The task was to determine at which share of Pb replaced by Bi GePb (zinc blende) has a lattice parameter a of 6.468 Å to within 0.002 Å. I answered it with PET-OMat-S runs in UPET 0.3.1. The available settings are limited to 0, 6.25, 12.5 and 25 %, and I have no runs at any other value.

I began with a run at 25 %, which gave 6.498 Å. Because the first result was too high at the extreme setting, only one side of the range is left to search. I took 6.25 % next and obtained 6.461 Å. From a straight line through the last two runs I expected the target near 9.8 %. The run at 12.5 %, the nearest setting, gave 6.472 Å. I found no setting that gives 6.468 Å within the tolerance. The settings 6.25 % and 12.5 % are adjacent, and their results lie on either side of the target without reaching it. Of the two, 12.5 % comes closest with 6.472 Å. Interpolating linearly, the target would be reached at about 10.2 %.